Which of 10 crystals of four elements has a maximum zone-centre phonon frequency without LO shift of 298 cm⁻¹, within 30 cm⁻¹? The maximum zone-centre phonon frequency without LO shift is calculated with PBEsol in Quantum ESPRESSO 7.5, one candidate at a time. The table lists the mean atomic mass of each candidate, which is already known:

```
candidate  structure  mean atomic mass (u)
MgAgPdSn       F-43m                  89.3
TiWCN            R3m                  64.4
LiMgCdPd       F-43m                  62.5
ScBiTeO2        I4mm                  82.7
GaB2PN2        I-4m2                  25.1
Ca2TiSnO6      Fm-3m                  34.3
Rb2TaNbO6     P4/mmm                  54.1
CdHgTeSe         R3m                 129.9
YSc2InN4        P4mm                  43.7
MgCd2AsP        P3m1                  71.0
```

We rely on a trend seen in crystals of four elements. There, the maximum zone-centre phonon frequency without LO shift is mostly lower when the mean atomic mass is higher. The trend applies only to crystals of four elements.

First comes GaB2PN2. The calculated maximum zone-centre phonon frequency without LO shift is 927 cm⁻¹. The result is above the target, so we pick a crystal with a higher mean atomic mass. This is MgAgPdSn, with 89.3 u. It yields 224 cm⁻¹. A straight line through the two latest results hits the target at a mean atomic mass of roughly 82.5 u. The best match left is ScBiTeO2 with 82.7 u. Its value is 473 cm⁻¹. The search ends without a match. The results so far and the search rule place the wanted mean atomic mass between 82.7 u and 89.3 u. None of the untried candidates falls in that range. The closest result was 224 cm⁻¹, for MgAgPdSn.